For GeTe (R3m), we searched for the share of Te replaced by S that brings the lattice parameter a to 4.18 Å, allowing a deviation of 0.02 Å, using MACE-MPA-0 as implemented in MACE. Runs are available at 0, 25, 50 and 100 % and at no other settings.

At 0 %, the starting point, the result is 4.22 Å. Because the first run was already at a limit of the range and came out too high, the remaining choices all fall on one side. 50 % was next in line and produced 4.05 Å.

The results at 0 % and 50 % lie on either side of the target, so 25 %, which lies between them, is the next setting to try. It gives 4.17 Å. The result falls within the tolerance, so this setting is the one we keep.